## Which of the crystals that contain cadmium has the wanted band gap?

Which of 10 crystals that contain cadmium has a band gap of 2.38 eV, to within 0.08 eV? We calculate the band gap for one candidate at a time, using PBEsol in VASP. The calculations were done on structures relaxed beforehand with a separate method, LDA.

For each candidate we already know the mean atomic mass, as shown in the following table.

```
candidate            mean atomic mass (u)
V2Cd2O7 (C2/m)                      39.88
MgCdS2 (P3m1)                       50.21
Sr6MgCdIr2O12 (R32)                 56.31
CdHgAsI (R3m)                      128.71
Cd2GeSnO6 (R3)                      51.22
Zn3Cd2Se2S3 (R3m)                   67.51
ScInCdO4 (R3m)                      48.03
Cd3Hg2Te3S2 (Cm)                   118.53
CdSn3Se2S2 (R-3m)                   86.33
Cd2TeSe (P3m1)                     107.85
```

Earlier results for crystals that contain cadmium show that mean atomic mass and band gap mostly move in opposite directions, so that a higher mean atomic mass tends to go with a smaller value of band gap. We use this to guide the choice among the candidates.

For Cd3Hg2Te3S2, our first candidate, the result is 0.00 eV. This is too low, so we turn to a crystal with a lower mean atomic mass: V2Cd2O7, whose mean atomic mass is 39.88 u. It gives 2.38 eV. This is the crystal we were looking for, and it took two runs to find it.